## Looking among point defects in crystals that contain silicon for one with the wanted maximum gap near the Fermi level

Which of these 10 point defects in crystals that contain silicon has a maximum gap near the Fermi level of 1.36 eV, within 0.06 eV? To find out, I calculate the maximum gap near the Fermi level for one candidate at a time with PBE in GPAW.

The table below lists the distance to the site's neighbours for each candidate, taken from earlier calculations.

| candidate | crystal structure | defect | mean distance to neighbours (Å) |
|---|---|---|---|
| Si4SnC5 | I-4m2 | P-doped, cell of 50 atoms | 2.202 |
| Ti2Pt2SiGe | R3m | Sc-doped, −0.8% biaxial strain in the (0001) plane, cell of 24 atoms | 2.850 |
| Si3GeO8 | Cmmm | 12.5% N | 1.848 |
| SiGeO4 | C2 | 4.17% N | 1.712 |
| HfSiO4 | I-4m2 | B-doped, +1% biaxial strain in the (001) plane, cell of 24 atoms | 1.467 |
| BaAlSiH | P3m1 | Ti-doped, +0.5% biaxial strain in the (0001) plane, cell of 36 atoms | 1.811 |
| SiGe | Pm | Al-doped, cell of 24 atoms | 2.449 |
| TiSi2SnO8 | Immm | B-doped, cell of 36 atoms | 1.934 |
| HfSiC2 | P3m1 | Al-doped, cell of 32 atoms | 2.088 |
| Si7Ge | P-4m2 | B-doped, −3% biaxial strain in the (001) plane, cell of 32 atoms | 2.072 |

What helps here is that, for point defects in crystals that contain silicon, earlier results show a larger distance to the site's neighbours mostly going with a smaller maximum gap near the Fermi level. I picked candidates on that basis.

First came Si3GeO8 with 12.5% N. Its maximum gap near the Fermi level came out at 1.91 eV. The value is too high, so the next choice was B-doped Si7Ge, whose distance to the site's neighbours is larger at 2.072 Å. It came out at 0.24 eV. From the two latest results, a straight line suggests a distance to the site's neighbours of roughly 1.922 Å. Among the remaining candidates, B-doped TiSi2SnO8 is closest with 1.934 Å. Its result was 1.53 eV. After three runs, the search has come up empty. Going by the results so far and the rule we used to steer it, the crystal we want should have a distance to the site's neighbours between 1.934 Å and 2.072 Å, but none of the remaining candidates falls in that range. The closest we got was B-doped TiSi2SnO8, at 1.53 eV.